I wanted to find the share of Ru replaced by Co at which AlRu (CsCl type) had a bulk modulus of 185.51 GPa, to within 1.00 GPa, and ran PBE calculations in the unnamed code to find it. Runs were possible at 0, 25, 50, 75 and 100 % and at no other settings.

My first run was at 25 %. It gave 196.64 GPa. Too high, and one point was not enough to know the direction. A second run at 75 % gave 185.63 GPa. That was within the tolerance of the target, so the search stopped there.